Question: which of 9 crystals that contain selenium has a mean nearest-neighbour distance of 2.687 Å, within 0.006 Å? Mean nearest-neighbour distance was calculated one candidate at a time with LDA in CP2K.

Mean atomic mass is available for all candidates beforehand:

```
candidate         mean atomic mass (u)
Cd3Se2S (Immm)                   87.87
NiSe (NiAs type)                 68.83
Hg2TeSe (I-42d)                 151.94
VSe (rock salt)                  64.96
Bi3Te2Se (P3m1)                 160.19
CdPbSeS (Pmm2)                  107.66
Ga4Te3Se3 (C2/m)                 89.86
Ge4SeS3 (Pm-3m)                  58.21
Sn2TeSeS2 (P3m1)                 84.69
```

For crystals that contain selenium, previous results show a trend: higher mean atomic mass, mostly larger mean nearest-neighbour distance. The choice of candidates follows it.

First candidate: CdPbSeS, with a mean nearest-neighbour distance of 2.621 Å. Too low, so next a crystal with a higher mean atomic mass: Hg2TeSe (151.94 u), which gives 2.683 Å. That is close enough to 2.687 Å to be within the tolerance, so this crystal is the one sought.